Which of 11 crystals of space group R3m has a minimum direct gap of 3.2 eV, within 0.1 eV? The candidates are calculated one by one with PBEsol in ABINIT. The crystal structures used here had previously been relaxed with PBE.

The known mean atomic masses of the candidates are listed in the table below.

| candidate | mean atomic mass (u) |
|---|---|
| GaAlN2 | 31 |
| MgZn4O5 | 37 |
| ZnSnO2 | 54 |
| Al2SbAs | 63 |
| SiC | 20 |
| AlGaSbAs | 73 |
| ZrSnPb2O6 | 72 |
| BaTiO3 | 47 |
| GaAlAs2 | 62 |
| B2PN | 17 |
| GaAlP2 | 40 |

Earlier results for crystals of space group R3m show that those with a higher mean atomic mass mostly have a smaller minimum direct gap. This guides the choice of candidates. Starting with GaAlN2, the calculation gives a minimum direct gap of 2.5 eV. This is too low, so a crystal with a lower mean atomic mass is taken next: SiC, whose mean atomic mass is 20 u. It gives 3.2 eV. This identifies the crystal sought, after two runs.